The question is which of 11 crystals of two elements has an elastic constant C12 within 6.0 GPa of 35.2 GPa. Calculations with WC in Quantum ESPRESSO are made for one candidate after another.

The candidates are listed below together with their mean nearest-neighbour distance. Each value is taken from earlier calculations.

```
candidate           mean nearest-neighbour distance (Å)
YP (rock salt)                                   2.8020
Ag2Se (Pn-3m)                                    2.4238
VSe (rock salt)                                  2.6087
TiPt3 (Cu3Au type)                               2.7620
TaC (rock salt)                                  2.2246
Cu2Se (Pn-3m)                                    2.2223
Ag2O (Pn-3m)                                     2.0391
LaMg (CsCl type)                                 3.3885
ZnSe (zinc blende)                               2.4391
GaN (rock salt)                                  2.1157
HgS (zinc blende)                                2.5526
```

For crystals of two elements, earlier results link mean nearest-neighbour distance and elastic constant C12. Those with a larger mean nearest-neighbour distance mostly have a lower elastic constant C12. This relation guides the choice.

1. The first candidate, Ag2O, gives 88.5 GPa.
2. Since the result lies above the target, a crystal with a larger mean nearest-neighbour distance is taken next: Ag2Se, at 2.4238 Å, which gives 44.3 GPa.
3. A straight line through the last two points indicates a mean nearest-neighbour distance of about 2.5030 Å, and HgS, whose mean nearest-neighbour distance of 2.5526 Å is the nearest among the rest, returns 54.6 GPa.
4. The result for HgS runs against the expected trend. Thus the mean nearest-neighbour distance is not the only factor. Since the result is too high, VSe is chosen next for its larger mean nearest-neighbour distance of 2.6087 Å. It yields 29.8 GPa.

With this result, the target of 35.2 GPa is met within the tolerance. The crystal sought has thus been found.